### Searching crystals that contain gallium for a given band gap

The search covers 13 crystals that contain gallium. Target: a band gap of 2.56 eV, within 0.10 eV. Each candidate is calculated in turn, with MS2 in GPAW 26.7.0. The structures were relaxed beforehand with r2SCAN. Each candidate's mean atomic mass is listed below. No calculation is needed for it.

| candidate | mean atomic mass (u) |
|---|---|
| GaAgTeS (I2_12_12_1) | 84.3 |
| GaSb (wurtzite) | 95.7 |
| GaAs (Pa-3) | 72.3 |
| ScGaIn2O6 (R3) | 44.0 |
| Al2Ga2Sb3P (Amm2) | 73.7 |
| Ga3AlN4 (Cm) | 36.5 |
| Ga5GePb2 (P3m1) | 104.5 |
| GaPO4 (I-4) | 27.4 |
| Y3GaP4 (Pm-3m) | 57.5 |
| Zn3GaN4 (P-43m) | 40.2 |
| GaCdS2Cl (P2/m) | 56.3 |
| YTaGa3Ag3 (P-4m2) | 100.3 |
| AlGa2BN4 (Pm) | 29.2 |

Among crystals that contain gallium, a higher mean atomic mass mostly goes with a smaller band gap. Earlier results show this. The choice of candidate follows it.

The opening candidate, GaAs, yields 0.00 eV. Too low. AlGa2BN4, with a lower mean atomic mass of 29.2 u, comes next. It yields 3.13 eV. A straight line through the last two results points to a mean atomic mass of roughly 37.0 u. Among those left, Ga3AlN4 is nearest with 36.5 u. Its result is 2.57 eV. This crystal fits the requirement. No further candidates are needed.